# Finding the biaxial strain in the (0001) plane that gives WMoSi2C4 (P3m1) the wanted volume per atom

This page tracks a search: what biaxial strain in the (0001) plane brings the volume per atom of WMoSi2C4 (P3m1) to 11.542 Å³, to within 0.020 Å³? The calculations use PBEsol in GPAW. Only -1, -0.5, 0, +0.5 and +1 % are available as settings for the runs.

Our first run uses 0 % and returns 11.396 Å³.

The current value is too low. Physics tells us that stretching a crystal usually gives it more volume. On that basis we pick +1 % next and get 11.555 Å³.

The result falls within the tolerance, and we stop after two runs.